Here 15 crystals that contain indium are checked one at a time for a band gap of 1.94 eV, to within 0.08 eV, using LAK in VASP 6.6.1. The crystal structures were relaxed beforehand with PBEsol.

The candidates and their known mean atomic mass are as follows.

| candidate | mean atomic mass (u) |
|---|---|
| YSc2InN4 (P1) | 43.7 |
| GaIn4Sb2P3 (Cm) | 86.5 |
| Ga2In2Te3Se (Fmm2) | 103.9 |
| Y2Sc3InN6 (Cm) | 42.6 |
| AlIn4P5 (R3m) | 64.1 |
| ZrHfIn2 (P2_1/m) | 124.8 |
| Al3InAu2 (Fmm2) | 98.3 |
| AlIn2SbP2 (P3m1) | 73.4 |
| ZrInCdNi2 (Cmmm) | 87.2 |
| AlInO3 (R32) | 38.0 |
| InBiS3 (P2_1/m) | 84.0 |
| Sr3Al6In2CdSb3 (P31m) | 75.5 |
| LiInB2C2 (P-3m1) | 27.9 |
| Sc2AlIn2N5 (R3m) | 41.7 |
| GaIn2As3 (Cm) | 87.4 |

We can use a trend seen before in crystals that contain indium: a higher mean atomic mass mostly comes with a smaller band gap. It points to the next candidate.

The first candidate is ZrInCdNi2. Its band gap comes out at 0.00 eV. The result is too low. We move to AlInO3, whose mean atomic mass is lower at 38.0 u, and get 3.52 eV. By a linear estimate, the target needs a mean atomic mass of about 60.1 u. Among the remaining crystals, AlIn4P5 is closest at 64.1 u. Its result is 2.00 eV. That matches 1.94 eV within the tolerance, so this is our crystal.